This search concerns NaLaZn2Ag2 (Cm). We want the strain along [010] under uniaxial stress at which its transverse strain is −0.271 %, within 0.050 %. All runs use PBEsol in VASP. The available settings are -1.6, -0.8, +0.8 and +1.6 %. No other values can be used.

The first run is at +1.6 %. It gives −0.494 %. So far the result is too low. We use a known fact here: a crystal that is stretched in one direction usually shrinks across it. This points to +0.8 %, which gives −0.257 %.

That meets the target of −0.271 %. No more runs are needed. Between the runs, interpolation gives exactly −0.271 % at about +0.847 %.